## Search over the share of P replaced by Sb for a target formation energy in GaAlP2 (Cm)

Objective: the share of P replaced by Sb at which GaAlP2 (Cm) has a formation energy of -0.258 eV/atom, to within 0.020 eV/atom. Method: PET-OMAD-S as implemented in UPET. Calculations are available only at the following settings: 0, 33.3, 50, 83.3 and 100 %.

The first setting, 100 %, yields -0.119 eV/atom. An extreme setting was tried first. Its result was too high, which leaves only the settings on one side of it. Of these, 83.3 % is run next and gives -0.146 eV/atom. From a straight line through the last two runs, the target lies at about 14 %. The run at 0 %, the closest available setting, gives -0.483 eV/atom. Taking the last two results as linear gives about 56 % for the target. The nearest available setting is 50 %, with -0.248 eV/atom. This meets the target of -0.258 eV/atom within tolerance, and the search stops.